This section searches for the strain along [1-100] under uniaxial stress at which AlGaSbAs (P3m1) has a volume per atom of 27.155 Å³, within 0.030 Å³. The runs use PBE+D3 in CP2K 2026.2. Results are available for 0, +1.2, +2.4 and +3.6 %, and nowhere in between.

Starting at 0 % gives a value of 26.637 Å³. It is known that stretching a crystal usually gives it more volume. With the current value too low, the next setting is +1.2 %, and it gives 26.806 Å³. By a linear estimate from the last two runs, the target lies at about +3.7 %. Running at +3.6 %, the nearest available setting, gives 27.173 Å³. This is within the tolerance, so the search ends here.